Choosing a crystal with a set maximum zone-centre phonon frequency without LO shift from a group of crystals that contain niobium

I wanted to find out which of 13 crystals that contain niobium had a maximum zone-centre phonon frequency without LO shift of 789.51 cm⁻¹, within 20.00 cm⁻¹. The candidates were calculated one at a time with r2SCAN in the unnamed code. The following table gives the mean nearest-neighbour distance of the candidates, which had been calculated earlier.

| candidate | structure | mean nearest-neighbour distance (Å) |
|---|---|---|
| NbAl2Ni | Heusler | 2.65 |
| ZrNb3N4 | P-6m2 | 2.21 |
| HfNb2C | P6_3/mmc | 2.43 |
| Nb2W3 | R-3m | 2.76 |
| Sr2ScNbO6 | P4/mmm | 2.13 |
| Nb2PbC | P6_3/mmc | 2.42 |
| TaNbC | P3m1 | 2.19 |
| Nb3Ag | Cu3Au type | 2.93 |
| ScNbPb2O6 | P4/mmm | 2.14 |
| Nb2W2C3 | I4/mmm | 2.14 |
| Nb2AlC | P6_3/mmc | 2.36 |
| TaNb3N4 | P-6m2 | 2.21 |
| TaNb2VC4 | I-4m2 | 2.18 |

Earlier results for crystals that contain niobium showed that those with a larger mean nearest-neighbour distance mostly had a lower maximum zone-centre phonon frequency without LO shift, and this was used to guide the choice of candidates.

The first calculation was for ZrNb3N4, and the result was 649.02 cm⁻¹. Because the result was too low, the search turned to a smaller mean nearest-neighbour distance. Sr2ScNbO6, with a mean nearest-neighbour distance of 2.13 Å, gave 794.31 cm⁻¹. This crystal was therefore the one sought, found after two runs.